There are 8 crystals that contain phosphorus to choose from. We want one with a shear modulus of 28.9 GPa, give or take 0.6 GPa. We calculate one candidate at a time with revPBE+D3(BJ) in SIESTA 5.4.2.

Earlier calculations give the mean nearest-neighbour distance for each candidate. They are listed in the table below.

```
candidate          mean nearest-neighbour distance (Å)
In2AsP (P-4m2)                                  2.5847
In4As3P (P-43m)                                 2.6005
In3SbAsP (Imm2)                                 2.6477
Ga3SbAsP (Imm2)                                 2.4668
In4AsP3 (P-43m)                                 2.5686
In4SbP3 (P-43m)                                 2.6030
Al3AsP2 (P3m1)                                  2.3634
InP (zinc blende)                               2.5525
```

The choice was guided by earlier results for crystals that contain phosphorus. In that group, those with a larger mean nearest-neighbour distance mostly have a lower shear modulus. First we calculate In2AsP. It gives 27.9 GPa. Since the result is too low, we look for a smaller mean nearest-neighbour distance. In4AsP3 has 2.5686 Å. Its result is 28.8 GPa. That matches the target of 28.9 GPa within the tolerance. The search ends with this crystal.